The target is a minimum direct gap of 2.37 eV for AlGaIn2O6 (P-6m2), to within 0.02 eV. Runs with MS2 in GPAW at different values of the pressure are used to locate it. Structural relaxation had been done separately, with PBE, prior to the calculations reported here. The available settings for this search are 0, 3, 6 and 9 GPa, so the answer has to be taken from these alone.

A first calculation at 0 GPa gives a value of 2.10 eV.

The starting setting was at one end of the range, and the value it produced is too low. This leaves only settings on one side to try. We therefore continue with 6 GPa, which yields 2.36 eV.

The search is therefore complete after two runs.